## Finding the biaxial strain in the (001) plane that gives NiRuGe2 (P2_1/m) a chosen mean nearest-neighbour distance

Using VASP with LDA, we search for the biaxial strain in the (001) plane giving NiRuGe2 (P2_1/m) a mean nearest-neighbour distance of 2.3666 Å, within 0.0010 Å. Runs can only be done at -2.4, -1.2, 0, +1.2 and +2.4 %.

Starting at 0 %, the calculation yields 2.3795 Å.
It is known that stretching a crystal usually moves its atoms apart. As the current value is too high, the search moves to −1.2 % and obtains 2.3725 Å.
Next, a linear estimate: about −2.2 %. The nearest available setting is −2.4 %, and it gives 2.3667 Å.
That is close enough to the target of 2.3666 Å, and the search stops here.